**Films with (110) faces screened by ionisation energy**

The aim was to find which of 11 films with (110) faces had an ionisation energy of 5.23 eV, within 0.10 eV. The ionisation energy was calculated for one candidate at a time with PBE+rVV10L in VASP. The structures used here had first been relaxed with PBE.

The table below lists the band gap of the candidates, taken from earlier calculations.

| candidate | crystal structure | film | band gap (eV) |
|---|---|---|---|
| NaAgCl2(110) | – | 8 Å, Ag at the surface | 2.201 |
| BaSrO2(110) | P4/mmm | 5.4 Å | 1.526 |
| NaLiCl2(110) | – | 8 Å, Li at the surface | 4.456 |
| BAs(110) | zinc blende | 20.4 Å | 0.279 |
| NaCl(110) | rock salt | 6.0 Å | 3.932 |
| K2IBr(110) | P4/mmm | 14.8 Å | 3.193 |
| SiGe(110) | zinc blende | 15.8 Å, H-capped | 0.875 |
| CsI(110) | CsCl type | 9.9 Å | 3.177 |
| GaSb(110) | zinc blende | 13.2 Å | 0.357 |
| NaLaO2(110) | I4_1/amd | 8.5 Å | 1.612 |
| KNaCl2(110) | – | 8 Å, K at the surface | 4.268 |

Earlier results for films with (110) faces showed that those with a larger band gap mostly had a higher ionisation energy. This guided the choice of candidates.

The search started from CsI(110), which gave 4.92 eV.

To raise the value, a larger band gap was needed. K2IBr(110), with a band gap of 3.193 eV, came next and gave 5.26 eV.

The search ended here, since this crystal was the one being looked for.